### A target ionisation energy among films with (100) faces

The task is to pick, from 12 films with (100) faces, one with an ionisation energy of 7.41 eV, allowing 0.10 eV either way. The ionisation energy of each candidate is calculated with LDA in GPAW, one at a time. Keep in mind that a different method, PBEsol, was used to relax the crystal structures before these calculations were done. Earlier calculations already give the band gap of each candidate, as listed in the following table.

| candidate | crystal structure | film | band gap (eV) |
|---|---|---|---|
| GaNO4(100) | I-4 | 4.5 Å | 3.20 |
| CdPbS2(100) | Pmn2_1 | 3.9 Å | 1.25 |
| AlGa2P3(100) | Imm2 | 5.8 Å | 0.36 |
| ZnCl2(100) | Pna2_1 | 12.8 Å | 3.04 |
| KNa2H3S3(100) | – | 11 Å, K at the surface | 2.71 |
| TaAlO4(100) | C2/m | 11.6 Å | 3.71 |
| SiO2(100) | rutile | 10.5 Å | 4.58 |
| MgCu2O3(100) | Pmmn | 4.0 Å | 0.21 |
| GaInO3(100) | C2/m | 19.1 Å | 1.69 |
| Ga2O3(100) | C2/m | 6.0 Å | 2.17 |
| MgZnCdO3(100) | Imm2 | 8.3 Å | 0.98 |
| ZnSiO3(100) | C2/m | 11.8 Å | 1.40 |

Earlier results for films with (100) faces show that those with a larger band gap mostly have a higher ionisation energy. We used this to guide our choice of candidates.

1. We begin the search with MgZnCdO3(100) and obtain an ionisation energy of 5.89 eV.
2. Since we are below the target, we look for a larger band gap. For KNa2H3S3(100) it is 2.71 eV, and the result is 4.05 eV.
3. With KNa2H3S3(100), the value went the wrong way, contrary to what the rule of thumb suggests. Evidently the band gap alone does not decide the outcome. We carry on. We need to bring the value up, so the next crystal should have a larger band gap. We pick SiO2(100) (4.58 eV) and get 8.72 eV.
4. A linear estimate from the last two results points to a band gap of roughly 4.06 eV. Among the crystals not yet calculated, TaAlO4(100) is nearest at 3.71 eV, and we obtain 8.02 eV.
5. If the result changes linearly with the band gap through the last two points, the target lies at about 2.95 eV. We therefore take ZnCl2(100), whose band gap of 3.04 eV is the closest left, and get 7.32 eV.

With this result the crystal meets the requirement, and the search stops.